## Search over pressure for a target volume per atom of ZrPtSe4 (P2/m)

The question addressed is at which pressure the volume per atom of ZrPtSe4 (P2/m) reaches 22.19 Å³, within 0.06 Å³. This is answered by rev-vdW-DF2 calculations in VASP. Only the settings 0, 0.5, 1, 1.5 and 2 GPa are available for the runs.

A first run was made at 0 GPa, giving 23.09 Å³. The value obtained so far is too high. Since pressure lowers the volume per atom, the next run is made with 0.5 GPa, which gives 22.74 Å³.

Drawing a straight line through the last two results gives about 1.29 GPa for the target. At 1.5 GPa, the nearest setting available, 22.18 Å³ was found. This agrees with the target of 22.19 Å³ within the tolerance. The search is therefore completed, after three runs.